There are 12 crystals of space group Fm-3m that contain fluorine to choose from, and the goal is a maximum zone-centre phonon frequency without LO shift of 641.99 cm⁻¹ within 7.00 cm⁻¹. Candidates are calculated in turn with PBEsol in VASP. For each candidate, the mean nearest-neighbour distance from earlier calculations is as follows.

```
candidate  mean nearest-neighbour distance (Å)
KNa2BiF6                                 2.473
NaTl2RhF6                                2.210
CaTiF6                                   1.919
K2InAgF6                                 2.314
LiSbF6                                   1.917
Rb2MnF6                                  2.080
CaZrF6                                   2.041
K2GaAgF6                                 2.171
Cs2InAgF6                                2.345
Tl2SnF6                                  2.225
Rb2SiF6                                  1.996
Rb2NaRhF6                                2.212
```

For crystals of space group Fm-3m that contain fluorine, earlier results link a larger mean nearest-neighbour distance to a lower maximum zone-centre phonon frequency without LO shift in most cases. This is used to pick the next candidate.

First up is KNa2BiF6. Its maximum zone-centre phonon frequency without LO shift comes out at 487.97 cm⁻¹. The last result lies below the target. Going to a smaller mean nearest-neighbour distance, the choice is K2GaAgF6 with 2.171 Å, giving 537.33 cm⁻¹. The result is below the target, so I moved to a crystal with a smaller mean nearest-neighbour distance, namely LiSbF6 at 1.917 Å. It gives 653.77 cm⁻¹. From the last two results, the linear estimate is a mean nearest-neighbour distance of about 1.943 Å. Among those left, CaTiF6 is nearest with 1.919 Å. It gives 644.60 cm⁻¹. That result is within the tolerance of the target, so this is the crystal the search was after.